### Which of the crystals that contain tungsten has the wanted electron mean free path at 300 K

Among 9 crystals that contain tungsten, I searched for one with an electron mean free path at 300 K of 7.0 nm, to within 0.4 nm, calculating candidates one by one with r2SCAN in the unnamed plane-wave code. From earlier calculations I already have the Fermi velocity for every candidate, listed below.

\begin{tabular}{lr}
\hline
candidate & mean Fermi velocity (×10⁵ m/s) \\
\hline
WMo (P4/nmm) & 5.561 \\
Ta2W (I4/mmm) & 5.431 \\
Ti2InW (P4/mmm) & 3.603 \\
AlWMoC (P3m1) & 3.526 \\
PtWGe2 (Heusler) & 7.150 \\
VWN2 (P-6m2) & 4.382 \\
Rh2WMo (P4/mmm) & 7.390 \\
TaWMo (I4mm) & 8.240 \\
WMo (CsCl type) & 6.577 \\
\hline
\end{tabular}

I rely on a trend seen in earlier results for crystals that contain tungsten: those with a higher Fermi velocity mostly have a longer electron mean free path at 300 K.

The first run, on TaWMo, gives 26.1 nm. The result is too high. Next is Ti2InW, whose Fermi velocity is lower at 3.603 ×10⁵ m/s, and it gives 5.5 nm. The value falls short, so the next candidate is VWN2, with the higher Fermi velocity of 4.382 ×10⁵ m/s. I get 5.4 nm. Against the rule of thumb, VWN2 takes the value further from the target. So the Fermi velocity is not the only factor, and the search continues. To bring the value up I go to a higher Fermi velocity: Ta2W at 5.431 ×10⁵ m/s gives 6.8 nm. So this is the one, found after four runs.